Search among crystals that contain strontium for a chosen band gap

This entry searches 13 crystals that contain strontium for a band gap of 7.510 eV, within 0.200 eV. Each candidate is calculated in turn with DD-RSH-CAM in VASP. The geometries used here come from an earlier relaxation with r2SCAN.

Known values of mean atomic mass for the candidates:

| candidate | mean atomic mass (u) |
|---|---|
| SrCa2N2 (P-3m1) | 39.2 |
| Ba2Na4SrCaBi4 (C2/m) | 110.9 |
| SrCa2As2 (P-3m1) | 63.5 |
| SrCa2Sb2 (P-3m1) | 82.3 |
| SrMoO4 (I4_1/a) | 41.3 |
| SrO (rock salt) | 51.8 |
| SrCaO2 (R-3m) | 39.9 |
| Sr2SiO4 (I4/mmm) | 38.2 |
| BaSrO4 (Cmmm) | 48.2 |
| Sr2SeS (R-3m) | 71.6 |
| Ba2SrCaO8 (Immm) | 44.2 |
| SrCa2Se3 (P-3m1) | 67.4 |
| Sr2CaS3 (P-3m1) | 51.9 |

Earlier data on crystals that contain strontium link the mean atomic mass to the band gap. A higher mean atomic mass there mostly means a smaller band gap. This directs the search.

Starting with BaSrO4 gives 6.310 eV. Below the target. The search turns to SrCa2N2, whose mean atomic mass is 39.2 u, a lower value. Its result is 2.801 eV. The result for SrCa2N2 moved away from the target, against the rule of thumb. The mean atomic mass is not all that counts. To bring the value up, we move to a lower mean atomic mass and take Sr2SiO4, at 38.2 u. The calculation gives 7.559 eV. The search ends with this crystal, after three runs. Its result is within the tolerance.